Finding the pressure that gives CsCl (CsCl type) the wanted electronic permittivity

Using Quantum ESPRESSO 7.5 with PBEsol, I searched for the pressure at which the electronic permittivity of CsCl (CsCl type) comes to 3.13, within 0.01. The runs are limited to the following settings: 0, 0.5, 1, 1.5 and 2 GPa.

The first calculation, at 0 GPa, gives 2.98. The value from the first run is too low, and that run used the end setting of the range. So the only settings worth trying are on the opposite side. With 0.5 GPa the result is 3.04.

That moved toward the target but fell short. The next run, at 1 GPa, gives 3.08. The last two runs, joined by a straight line, hit the target at roughly 1.62 GPa. 1.5 GPa is the nearest setting I can use, and it gives 3.13. This one is inside the tolerance, and the search ends with four runs.